**Finding a crystal with a given density of states near the Fermi level among crystals of space group Immm that contain boron**

Among 9 crystals of space group Immm that contain boron, we looked for a crystal whose density of states near the Fermi level came to 0.310 states/eV per atom, to within 0.010 states/eV per atom, running r2SCAN in the unnamed code for one candidate at a time. Earlier calculations had already given us the mean nearest-neighbour distance of all the candidates. They are listed here.

| candidate | mean nearest-neighbour distance (Å) |
|---|---|
| MoB4 | 1.8605 |
| LaCr2B6 | 1.9860 |
| YCr2B6 | 1.9330 |
| CoW2B2 | 2.0955 |
| ThCr2B6 | 1.9564 |
| WB4 | 1.8725 |
| Co2MoB4 | 1.9258 |
| PdW2B2 | 2.0709 |
| NiW2B2 | 2.0887 |

We relied on a trend from earlier results for crystals of space group Immm that contain boron: a larger mean nearest-neighbour distance mostly came with a higher density of states near the Fermi level.

We started with MoB4, which gave 0.076 states/eV per atom. It was too low, so we went for a crystal with a larger mean nearest-neighbour distance. That was LaCr2B6, at 1.9860 Å, and it came out at 0.422 states/eV per atom. From the last two results, a straight line gave about 1.9454 Å as the mean nearest-neighbour distance to aim for. Among the remaining crystals ThCr2B6 was closest, at 1.9564 Å, and it gave 0.317 states/eV per atom. That matched the target of 0.310 states/eV per atom, and the search ended after three runs.